**Locating a prescribed volume per atom within a set of crystals of three elements**

Among 12 crystals of three elements, the aim is to find one with a volume per atom of 23.4 Å³, within 0.8 Å³. The volume per atom is calculated with PBE in VASP, one candidate at a time.

The candidates and their known mean atomic masses are listed below.

| candidate | mean atomic mass (u) |
|---|---|
| Ti3MoSi8 (P2/m) | 38.69 |
| Nb2Fe21C6 (Fm-3m) | 49.33 |
| Tb5Mn15B4 (P4/mmm) | 69.25 |
| Fe6Pd5Pt (P4/mmm) | 88.52 |
| LaHf3Bi5 (P-62m) | 191.03 |
| Ta3V7Si6 (P-62m) | 66.75 |
| VTeO4 (P2_1/c) | 40.42 |
| HfNbFe4 (F-43m) | 82.46 |
| K3Au3Sb2 (R-3m) | 118.97 |
| NaLiCl2 (R-3m) | 25.21 |
| CaNiSb (I4_1md) | 73.51 |
| Tb3Ni3Bi4 (I-43d) | 148.88 |

The choice among candidates rests on a trend seen earlier for crystals of three elements. There, a larger volume per atom mostly accompanies a higher mean atomic mass.

For the first candidate, Ti3MoSi8, the volume per atom is 14.1 Å³. The target lies above this value. The next crystal should have a higher mean atomic mass, and Fe6Pd5Pt, at 88.52 u, is chosen. Its result is 13.8 Å³. Contrary to the expected trend, Fe6Pd5Pt takes the value further from the target. This shows that the mean atomic mass is not the only factor. The search continues. Since the result is too low, a candidate with a higher mean atomic mass is chosen. Tb3Ni3Bi4 has a mean atomic mass of 148.88 u and gives 22.9 Å³. With this result the sought crystal is found. The search is complete.